Which of 10 crystals that contain cadmium has a maximum zone-centre phonon frequency without LO shift of 308.14 cm⁻¹, within 20.00 cm⁻¹? Candidates are calculated one at a time with RPBE in SIESTA. The mean atomic mass is available for all candidates beforehand:

| candidate | mean atomic mass (u) |
|---|---|
| Mg2CdSe3 (P-3m1) | 66 |
| CdPbTeSe (P3m1) | 132 |
| CdTe (zinc blende) | 120 |
| Mg2ZnCdO4 (P4mm) | 36 |
| MgZnCd2O4 (Pm) | 47 |
| CdPbTeSe (R3m) | 132 |
| Mg2ZnCdSe4 (P4mm) | 68 |
| Mg2Zn3Cd2Se7 (R3m) | 73 |
| TiCdSO2 (P4/mmm) | 45 |
| Cd3SnSe2S2 (P3m1) | 85 |

In earlier results on crystals that contain cadmium, mean atomic masses and maximum zone-centre phonon frequencies without LO shift mostly move in opposite directions, a higher mean atomic mass going with a lower maximum zone-centre phonon frequency without LO shift. The search relies on this. Starting with CdTe, the result is 127.23 cm⁻¹. Since the value is too low, the next candidate is Mg2Zn3Cd2Se7, whose mean atomic mass is lower (73 u). Result: 307.99 cm⁻¹. With this crystal the target 308.14 cm⁻¹ is met, and the search ends after two runs.